Among 14 crystals that contain oxygen, we looked for one with a volume per atom of 15.20 Å³, allowing 0.60 Å³, and evaluated the candidates one by one with PBE in VASP. We already had the mean atomic mass of each candidate, listed here.

| candidate | structure | mean atomic mass (u) |
|---|---|---|
| AlO | Pm-3m | 21.5 |
| SnO3 | P4/mmm | 41.7 |
| MgFe3O | P4/nmm | 41.6 |
| Ga2SnO2 | P6_3/mmc | 58.0 |
| ZnInO | P-6m2 | 65.4 |
| CeO2 | Imm2 | 57.4 |
| TaBi2O5 | I4mm | 84.9 |
| Sn2PbO2 | P4/mmm | 95.3 |
| SnBiO2 | P-3m1 | 89.9 |
| Hf3NbO | Pm-3m | 128.9 |
| PbSb2O | P6/mmm | 116.7 |
| Dy3O2 | P4/mmm | 103.9 |
| PbO | P6_3/mmc | 111.6 |
| Mg3Zn2O5 | Immm | 28.4 |

Earlier results for crystals that contain oxygen show that those with a higher mean atomic mass mostly have a larger volume per atom, which guides the choice among these candidates.

We started with Hf3NbO, which gives 25.06 Å³. Too high, so a lower mean atomic mass was needed next. ZnInO, with a mean atomic mass of 65.4 u, yields 17.79 Å³. A linear estimate from the last two results points to a mean atomic mass of about 42.8 u. Among those left, SnO3 (41.7 u) is closest, with a result of 12.46 Å³. A straight line through the last two results puts the target at a mean atomic mass of about 53.9 u. Of the remaining candidates, CeO2 (57.4 u) comes nearest, and it gives 13.60 Å³. Since the result is too low, we chose Ga2SnO2, whose mean atomic mass is higher at 58.0 u, and obtained 15.57 Å³. That is close enough to the target, 15.20 Å³, and the search ends with this crystal after five runs.